Finding the biaxial strain in the (001) plane that gives MgGa2Se2S2 (C2) a chosen band gap

The target is a band gap of 3.151 eV for MgGa2Se2S2 (C2), within 0.010 eV, and the variable to adjust is the biaxial strain in the (001) plane. Each run was a calculation with HSE06@PBE in GPAW. Prior to the calculations reported here, each structure was relaxed with PBEsol. In practice, runs were possible at the following settings and no others: 0, +0.75, +1.5 and +2.25 %.

Starting at 0 % gives a value of 3.238 eV.

The first run used the setting at one end of the available range, and the value it gave was too high. This meant that only the settings on one side of it were left to try, so the next run used +1.5 %, which gave 3.189 eV.

A linear estimate based on the last two runs gives about +2.66 %. The nearest available setting is +2.25 %, and there the result is 3.130 eV.

None of the available settings met the tolerance. The target, 3.151 eV, lies between the results for +1.5 % and +2.25 %, two neighbouring settings, and +2.25 % comes closest with 3.130 eV. Drawing a straight line between the two results gives an estimate of about +1.98 % for the target.